### Selecting from crystals of four elements by formation energy

The question is which of 14 crystals of four elements reaches a formation energy of −2.43 eV/atom, with a tolerance of 0.09 eV/atom. PBEsol calculations in VASP test one candidate at a time. The table lists the volume per atom for each candidate, taken from earlier calculations.

| candidate | structure | volume per atom (Å³) |
|---|---|---|
| Al2In3SbAs4 | Cm | 27.16 |
| Al4GaSb2P3 | R3m | 23.70 |
| Zn2CdHg3Te6 | P3m1 | 32.34 |
| Zr2SnPb3O9 | P4mm | 14.19 |
| V2CoRuSi2 | R-3m | 14.24 |
| CoNi7Si4Ge4 | Pm | 12.42 |
| ZrTi2WN4 | P2/m | 10.06 |
| TiAlGa2O6 | R3 | 9.69 |
| LaDyAl2O6 | R32 | 10.47 |
| Sc2SnPbO6 | R32 | 12.92 |
| In2CuAgSe4 | I-4 | 25.67 |
| Al2Ga5InAs8 | Pm | 23.38 |
| GaBPN | P3m1 | 11.70 |
| CdHg2Te2Se | Imm2 | 32.48 |

For crystals of four elements, earlier results show that the formation energy is mostly higher when the volume per atom is larger, so the next candidate is chosen with that in mind.

Calculated first, ZrTi2WN4 gives a formation energy of −1.48 eV/atom. Too high, so the search moves to a smaller volume per atom. TiAlGa2O6, at 9.69 Å³, gives −2.44 eV/atom. This crystal is the one that was looked for, so the search ends here.